A crystal with a set maximum zone-centre phonon frequency without LO shift, sought among crystals that contain germanium

Which of 14 crystals that contain germanium has a maximum zone-centre phonon frequency without LO shift of 871.8 cm⁻¹, within 30.0 cm⁻¹? Candidates are calculated one after another with r2SCAN, run in the unnamed code.

Earlier calculations give the following values of mean nearest-neighbour distance for the candidates.

\begin{tabular}{lr}
\hline
candidate & mean nearest-neighbour distance (Å) \\
\hline
Hf3GeO8 (Immm) & 1.9742 \\
MgGeO3 (R-3) & 1.8942 \\
Ba2ZrGeO6 (Fm-3m) & 2.1379 \\
MgGeBiN (P3m1) & 2.1515 \\
MgBeGe2As4 (I-4) & 2.3681 \\
GeSnO4 (I4\_1md) & 1.9060 \\
Si3Ge4Sn (I-42m) & 2.4291 \\
TaWGe4 (P4/mmm) & 2.7152 \\
GeO2 (Pbca) & 1.8692 \\
LaGe2 (I4\_1/amd) & 2.7931 \\
Zr2SiGeO8 (I-4m2) & 1.7579 \\
Zn4SiGeO8 (I-4) & 1.7707 \\
HfGeO4 (C2/m) & 1.8344 \\
LaAl2Ge2 (P-3m1) & 2.6744 \\
\hline
\end{tabular}

Earlier results for crystals that contain germanium show that those with a larger mean nearest-neighbour distance mostly have a lower maximum zone-centre phonon frequency without LO shift. This was used to guide the choice. The search starts with Hf3GeO8, for which a maximum zone-centre phonon frequency without LO shift of 822.8 cm⁻¹ is obtained. Below target, so the next candidate has a smaller mean nearest-neighbour distance: MgGeO3 at 1.8942 Å, giving 713.8 cm⁻¹. Against the rule of thumb, MgGeO3 moved the result away from the target. Clearly the mean nearest-neighbour distance is not the only factor, and the search goes on. To bring the result up, Zr2SiGeO8 is calculated next, with a smaller mean nearest-neighbour distance of 1.7579 Å. It gives 974.2 cm⁻¹. Linear estimate: a mean nearest-neighbour distance of about 1.8115 Å. Nearest remaining candidate: HfGeO4, at 1.8344 Å. Result: 935.7 cm⁻¹. The value lies above the target. A larger mean nearest-neighbour distance is therefore sought, and GeO2, at 1.8692 Å, gives 851.6 cm⁻¹. This crystal meets the target. The search was completed in five runs.